# Which of the crystals that contain niobium has the wanted transverse speed of sound?

This example searches among 10 crystals that contain niobium. The goal is a transverse speed of sound of 2.482 km/s, within 0.100 km/s. Each run calculates one candidate with r2SCAN in GPAW. The mean atomic mass is known in advance for each crystal. Here are the values.

| candidate | mean atomic mass (u) |
|---|---|
| NbFeBi (half-Heusler) | 119 |
| NbP (I4_1md) | 62 |
| NbAl (Cmmm) | 60 |
| NbAl6Mo (Cmmm) | 44 |
| NbC (WC type) | 52 |
| TaNbSi2 (P4/mmm) | 83 |
| NbB2 (P6/mmm) | 38 |
| TaNbTe8 (P422) | 129 |
| NbRu (P4/mmm) | 97 |
| NbCu3Te3Se (R3m) | 93 |

To choose, we look at earlier results for crystals that contain niobium. There, a lower transverse speed of sound mostly goes with a higher mean atomic mass.

The search begins with TaNbSi2, which gives 3.025 km/s. The value is above the target. The next candidate should have a higher mean atomic mass. We take NbRu, whose mean atomic mass is 97 u. The result is 2.402 km/s. This crystal is the one we were looking for.